We seek, among 9 crystals of three elements, a crystal whose effective electron mass is 0.23 mₑ, to within 0.02 mₑ. Candidates are calculated one after another with AM05 in VASP. The minimum direct gap of each candidate has been calculated before. The table that follows reports these results.

```json
[
  {"candidate": "LaAuO2 (Pnnm)", "minimum direct gap (eV)": 2.20},
  {"candidate": "ZrPdGe (half-Heusler)", "minimum direct gap (eV)": 1.24},
  {"candidate": "LiAgF2 (P3m1)", "minimum direct gap (eV)": 1.87},
  {"candidate": "Zn3Te2S (C222)", "minimum direct gap (eV)": 1.10},
  {"candidate": "AlGa2As3 (I-4m2)", "minimum direct gap (eV)": 0.86},
  {"candidate": "ZnGa2S4 (I-4)", "minimum direct gap (eV)": 2.42},
  {"candidate": "GaInP2 (P-4m2)", "minimum direct gap (eV)": 0.97},
  {"candidate": "Mg3CdO4 (Pm-3m)", "minimum direct gap (eV)": 3.05},
  {"candidate": "ThPdSn (half-Heusler)", "minimum direct gap (eV)": 0.44}
]
```

Earlier results for crystals of three elements show that those with a larger minimum direct gap mostly have a larger effective electron mass. This trend guides the choice of the next candidate. The search starts with ZrPdGe. The result is 0.68 mₑ. The value lies above the target. A smaller minimum direct gap is called for, and ThPdSn, at 0.44 eV, gives 0.23 mₑ. This value is close enough to the target of 0.23 mₑ. The search among the crystals ends here.